Searching crystals that contain nitrogen for a wanted minimum direct gap

The goal is a minimum direct gap of 0.75 eV, within 0.10 eV. There are 11 crystals that contain nitrogen to choose from, and each is calculated with WC in FLEUR only when needed. The crystal structures were relaxed beforehand with HSE06, a different method from the one used for these values. The mean atomic mass of each candidate is already known and is listed below:

```
candidate	mean atomic mass (u)
GaBN2 (R3m)	27
InBN2 (R3m)	38
YAlIn2N4 (Cmmm)	50
ScBN2 (R3m)	21
AlN (wurtzite)	20
AlN (rock salt)	20
AlBN2 (R3m)	16
ScAlIn2N4 (Cmmm)	45
BeGeN2 (I-42d)	27
AlGaIn2N4 (Cmmm)	48
BePbN2 (I-42d)	61
```

Earlier results for crystals that contain nitrogen show that those with a higher mean atomic mass mostly have a smaller minimum direct gap, and this guides the choice.

The search begins with InBN2, whose minimum direct gap is 0.94 eV. The result is too high, so the search moves to a higher mean atomic mass. For ScAlIn2N4, with 45 u, the value is 1.04 eV. For ScAlIn2N4, the value moved the wrong way. The mean atomic mass alone does not decide the outcome, so we keep going. Since the result is too high, we pick a crystal with a higher mean atomic mass, namely AlGaIn2N4 (48 u), and get 0.72 eV. Here the search ends, since this is the crystal we wanted.